# Screening crystals that contain zinc for a target effective electron mass

Question: which of 11 crystals that contain zinc reaches an effective electron mass of 0.211 mₑ, to within 0.010 mₑ? Candidates are run one after another with PBEsol in GPAW 26.7.0.

The minimum direct gap of every candidate is already known from earlier calculations:

| candidate | structure | minimum direct gap (eV) |
|---|---|---|
| MgZn5Te6 | R3 | 1.313 |
| MgZn2Se3 | I-4m2 | 1.586 |
| Zn2BeHg3S6 | Cm | 0.535 |
| ZnCo2S4 | spinel | 0.655 |
| Zn3CdHgTe5 | Cm | 0.590 |
| Zn3BeS4 | P3m1 | 2.562 |
| Zn2Cu4SiGeS8 | C2 | 0.897 |
| Zn6TeSeS4 | R3 | 1.400 |
| Li6ZnS4 | P6_3mc | 2.885 |
| ZnCd3Te4 | P3m1 | 0.690 |
| Zn2HgTe3 | P3m1 | 0.279 |

In earlier results for crystals that contain zinc, the ones with a larger minimum direct gap have mostly had a larger effective electron mass too. We use this to pick the next candidate.

Starting with MgZn5Te6, we get 0.104 mₑ.

That is too low, so next comes a crystal with a larger minimum direct gap: MgZn2Se3, at 1.586 eV. It gives 0.122 mₑ.

The result is below the target, so the next candidate should have a larger minimum direct gap. Zn3BeS4, with 2.562 eV, comes out at 0.210 mₑ.

This crystal is the one we were after, and the search ends.